This search covers 12 crystals of space group R3m. The target is a minimum direct gap of 2.382 eV, within 0.100 eV, calculated with PBEsol in Quantum ESPRESSO 7.5 for one candidate at a time.

From earlier calculations, the candidates have the following values of volume per atom.

| candidate | volume per atom (Å³) |
|---|---|
| Sc2O3 | 12.1 |
| BaSrAsI | 37.4 |
| MgScGa3CdO8 | 11.3 |
| Y2GaInN4 | 12.6 |
| BaTi2PbO6 | 12.5 |
| MgHgTeSe | 30.8 |
| MgTiO3 | 11.6 |
| LiAlTe2 | 29.1 |
| Si9Ge | 20.3 |
| Li2ZnCdP2 | 16.8 |
| Al4AsP3 | 21.0 |
| NaAsTeSe | 25.2 |

For crystals of space group R3m, previous results indicate that the minimum direct gap is mostly smaller where the volume per atom is larger. Candidates are chosen accordingly. Starting with Si9Ge, the result is 1.336 eV. As the value is below the target, MgTiO3 is tried next, having a smaller volume per atom (11.6 Å³). It yields 3.217 eV. A straight line through the last two results puts the target at a volume per atom of about 15.5 Å³. Of the candidates left, Li2ZnCdP2 comes nearest (16.8 Å³), and it gives 0.965 eV. A linear estimate places the target at a volume per atom of about 13.5 Å³. Among the remaining candidates, Y2GaInN4 is nearest with 12.6 Å³, and its result is 1.167 eV. The result falls short of the target, so the search turns to a smaller volume per atom. With Sc2O3, whose volume per atom is 12.1 Å³, the value is 3.596 eV. Since the result is too high, BaTi2PbO6 is chosen next for its larger volume per atom of 12.5 Å³. The result is 2.459 eV. The crystal therefore meets the requirement, and the search stops after six runs.